Tuning the density of CrWSi2Ge2 (Amm2) by biaxial strain in the (001) plane

Question: at which biaxial strain in the (001) plane does the density of CrWSi2Ge2 (Amm2) come to 8.32 g/cm³, within 0.02 g/cm³? I answer it with PBE calculations in VASP 6.6.1. Only 0, +1, +2 and +3 % can be computed, so I stay with those.

The first run, at 0 %, gives 8.73 g/cm³. So far the result is too high. I know that stretching a crystal usually lowers its density. That points to +1 %, and there I got 8.59 g/cm³. A linear estimate gives about +2.9 %. I take +3 %, the nearest setting, and get 8.32 g/cm³. That is within the tolerance, so I stop here.